The strain along [0001] under uniaxial stress at which the density of Ga2SbAs (R3m) attains 5.16 g/cm³, to within 0.01 g/cm³, is to be determined. For this purpose, calculations are carried out with MACE-MPA-0 using MACE 0.3.16. The settings open to calculation are restricted to -3, -1.5, 0, +1.5 and +3 %.

A first calculation is made at 0 %, giving 5.21 g/cm³. Because the current result is too high and stretching a crystal usually lowers its density, the search proceeds to +1.5 %. The value found there is 5.16 g/cm³. With this result the target of 5.16 g/cm³ is reached within the tolerance, and the search is ended.